The aim here is to find the pressure at which BaClF (P4/nmm) attains a minimum direct gap of 5.58 eV, to within 0.01 eV. The answer comes from calculations with PBEsol+D3, run in SIESTA. Within this study, a crystal can be computed at 0, 0.5, 1 and 2 GPa only.

An initial run is made at 0 GPa, and it gives 5.67 eV. With the extreme setting of the first run giving too high a result, every remaining candidate lay on a single side of it. Of these, 1 GPa was tried next, and the calculation returned 5.63 eV. The two latest results, joined by a straight line, suggest about 2.25 GPa. At 2 GPa, the closest available value, the calculation gives 5.58 eV. This meets the target within the tolerance, and three runs were needed in all.